Problem: for V2Zn2O7 (C2/m), which biaxial strain in the (001) plane brings the density to 4.42 g/cm³ within 0.01 g/cm³? Each trial is an r2SCAN calculation in VASP. The available settings are limited to -4.5, -3, -1.5 and 0 %.

A first run at 0 % yields 4.29 g/cm³. The value is too low. We know that stretching a crystal usually lowers its density, so -3 % is the setting to try, and it yields 4.42 g/cm³. This lies within the tolerance, so the search ends after two runs.